Biaxial strain in the (11-20) plane as a control parameter for the density of GaInO3 (R3c)

This section determines which biaxial strain in the (11-20) plane brings the density of GaInO3 (R3c) to 6.85 g/cm³ within 0.01 g/cm³, using PBEsol in VASP 6.6.1. Calculations are available only at -1.6, -0.8, 0, +0.8 and +1.6 %.

The initial run is made at 0 % and gives 6.98 g/cm³. It is known that stretching a crystal usually lowers its density. Given a result that is too high, the search continued with +1.6 %, which gave 6.85 g/cm³. This meets the target 6.85 g/cm³ within the tolerance, and no further run is needed.